We search 16 crystals that contain lead for a minimum direct gap of 1.423 eV, within 0.200 eV. Each candidate is calculated in turn with PW91 in VASP. The crystal structures were relaxed beforehand with PBE.

Known values of the mean atomic mass for all candidates:

\begin{tabular}{lr}
\hline
candidate & mean atomic mass (u) \\
\hline
CdPb4Te2Se3 (Cm) & 143.33 \\
Li2Nb2PbO7 (I4/mmm) & 43.24 \\
Pb5Te2Se3 (C2/m) & 152.81 \\
SnPb4Te2Se3 (Cm) & 143.96 \\
SnPbO2 (R3m) & 89.48 \\
Li2PbSb2O7 (I4/mmm) & 48.05 \\
MgPb4Te2Se3 (R3m) & 134.52 \\
Pb3TeSe2 (C2/m) & 151.19 \\
SnPb2SeS2 (P3m1) & 112.70 \\
PbSO4 (Pmn2\_1) & 50.54 \\
CaSn2PbO6 (P4/mmm) & 58.07 \\
PbS (P6\_3mc) & 119.63 \\
SnPb2Se2S (P3m1) & 120.52 \\
PbF2 (fluorite) & 81.73 \\
Sn2Pb4TeSeS4 (Amm2) & 116.75 \\
Pb4SeS3 (R-3m) & 125.49 \\
\hline
\end{tabular}

For crystals that contain lead, a higher mean atomic mass mostly goes with a smaller minimum direct gap. The choice of candidate follows this. We start with Pb4SeS3, which gives 0.438 eV. This is too low. A crystal with a lower mean atomic mass is next: SnPbO2, with 89.48 u. It gives 1.321 eV. That is within the tolerance, so this crystal is the one sought. The search took two runs.